In this section, 12 crystals that contain yttrium were searched for one with an effective hole mass of 0.54 mₑ to within 0.08 mₑ. The runs were made one after another with PBEsol in VASP 6.6.1.

Earlier calculations had already given the band gap for every candidate. These values are collected below.

<table>
<tr><th>candidate</th><th>band gap (eV)</th></tr>
<tr><td>Y2Sc2InN5 (R3m)</td><td>0.516</td></tr>
<tr><td>Y2In3BN6 (Cm)</td><td>0.542</td></tr>
<tr><td>Y3Ga2N5 (C2/m)</td><td>1.195</td></tr>
<tr><td>YCuSe2 (P2_1/c)</td><td>0.832</td></tr>
<tr><td>LuYAl2O6 (Fm-3m)</td><td>2.929</td></tr>
<tr><td>LaYAl2O6 (Fm-3m)</td><td>3.048</td></tr>
<tr><td>Li3La2YO6 (C2/m)</td><td>3.134</td></tr>
<tr><td>Y6Sc4GaInN12 (C2/m)</td><td>0.368</td></tr>
<tr><td>YSc2In2N5 (P1)</td><td>1.384</td></tr>
<tr><td>CaY2Te2Se2 (P2/m)</td><td>0.817</td></tr>
<tr><td>YGaCu2O4 (Imm2)</td><td>1.239</td></tr>
<tr><td>KYBr2Cl2 (R3m)</td><td>3.998</td></tr>
</table>

Previous results had indicated that, among crystals that contain yttrium, a larger band gap usually meant a larger effective hole mass, and candidates were chosen with this in view.

Starting with YSc2In2N5, the calculation gave 0.79 mₑ. Since the result was too high, the search moved to YCuSe2, a crystal with a smaller band gap of 0.832 eV. Its value was 0.29 mₑ. A straight line through the last two results put the target at a band gap of about 1.108 eV. Of the candidates left, Y3Ga2N5 came nearest, at 1.195 eV, and it gave 0.49 mₑ. It was thus the crystal that had been looked for, with a result matching the target of 0.54 mₑ.